At which biaxial strain in the (001) plane does the band gap of Si (diamond) reach 0.196 eV, within 0.010 eV? We answer this with calculations using PBEsol in ABINIT. For this question, the set of allowed settings is fixed: -2.25, -1.5, -0.75 and 0 %.

Starting at 0 %, the calculation gives 0.468 eV. The result of the first run, made at the edge of the range of settings, was above the target. This leaves settings on one side only. Of these, −0.75 % is run next, with the result 0.380 eV. A linear estimate from the last two runs puts the target near −2.32 %. We use the closest available setting, −2.25 %. It gives 0.197 eV. This lies within the tolerance around the target, and the search is complete after three runs.